Which of 12 crystals that contain arsenic has a mean nearest-neighbour distance of 3.7871 Å, within 0.0200 Å? The mean nearest-neighbour distance was calculated for one candidate at a time with MACE-MPA-0 in MACE. Each candidate is listed below together with its known mean atomic mass.

| candidate | mean atomic mass (u) |
|---|---|
| Al2Ga6SbAs7 (P3m1) | 69.9 |
| Pb2As2O7 (Fd-3m) | 61.5 |
| Al4AsP3 (I-42m) | 34.5 |
| Ag2As2Te3S3 (Cm) | 84.5 |
| GaIn5As3N3 (Cm) | 75.9 |
| Al6AsPN4 (Cm) | 27.0 |
| Al2In6Sb5As3 (C2) | 98.5 |
| ErCuAs2 (P4/nmm) | 95.2 |
| Rb6BiAs (P4/mmm) | 99.6 |
| Al2GaB3As6 (P3m1) | 50.5 |
| GaB3SbAs3 (Ima2) | 56.1 |
| AlGaIn2As4 (Pm) | 78.3 |

The selection is guided by earlier results for crystals that contain arsenic: in these, a higher mean atomic mass mostly goes with a larger mean nearest-neighbour distance.

1. The search begins with GaIn5As3N3, which gives 2.2601 Å.
2. As the result falls short of the target, the search moves to a higher mean atomic mass. The next candidate, Rb6BiAs (99.6 u), yields 3.7803 Å.

The result falls within the tolerance, so this crystal is the one that was looked for, and the search ends after two runs.